### Finding the biaxial strain in the (001) plane that gives GaP (zinc blende) its target minimum direct gap

At which biaxial strain in the (001) plane does the minimum direct gap of GaP (zinc blende) hit 1.868 eV, within 0.010 eV? We find out by running PBEsol calculations in Quantum ESPRESSO. Keep in mind that the calculations can only be done at -1.5, -0.75, 0, +0.75 and +1.5 %.

The first run, at +1.5 %, gives 1.548 eV. Run one was already at the end of the range, and the value was too low. That leaves one direction to go, so the next run used +0.75 %. Result: 1.667 eV. A straight line through the last two runs reaches the target at about -0.52 %. The nearest available setting is -0.75 %, which gives 1.827 eV. That moved toward the target but fell short, so we push on to -1.5 % and get 1.864 eV. The search ends here, since this is within the tolerance. Total: four runs.